Adjusting biaxial strain in the (001) plane to reach a target band gap in GeO2 (P4_2/mnm)

The aim is to find the biaxial strain in the (001) plane at which the band gap of GeO2 (P4_2/mnm) reaches 0.51 eV, within 0.01 eV, using PBE calculations in SIESTA. Runs are possible only at the following settings: -1.6, -0.8, 0, +0.8 and +1.6 %.

The first run, at 0 %, gives 0.56 eV.

Since the value is too high and a single run gives no direction, −1.6 % is tried next, with a result of 0.69 eV.

A straight line through the last two runs reaches the target at about +0.62 %. The nearest available setting is +0.8 %, which gives 0.51 eV.

The search is complete after three runs, since the value meets the tolerance.